For Al2Ag2SeS3 (C2), the density is to be brought to 4.192 g/cm³, within 0.010 g/cm³, by choosing the biaxial strain in the (001) plane. Calculations with MACE-MPA-0 in MACE at different settings settle the question. Calculations are available only at -3, -1.5, 0, +1.5 and +3 %, so the answer has to be chosen from among these settings.

Starting at 0 %, the result is 4.074 g/cm³.

As the value we have is too low, we use the fact that stretching a crystal usually lowers its density to decide where to go next. This points to -3 %, for which the calculation gives 4.192 g/cm³.

This meets the target of 4.192 g/cm³ within the tolerance, which ends the search.